The pressure is varied until the calculated minimum direct gap of SrO (rock salt) comes within 0.009 eV of 4.889 eV. All runs use G0W0@PBE in VASP 6.6.1. Before these calculations, the structures had been relaxed with PBEsol. Calculations can be carried out only at the following settings: 0, 3, 6, 9 and 12 GPa.

A first calculation at 0 GPa gives a value of 5.011 eV. At the limit of the range the value obtained was higher than required. The search therefore moves inward to 6 GPa, for which the calculation gives 4.929 eV. Drawing a straight line through the two latest results gives about 8.9 GPa for the target. The run is made at 9 GPa, the nearest available setting, and yields 4.886 eV. This result lies within the tolerance, and the search ended.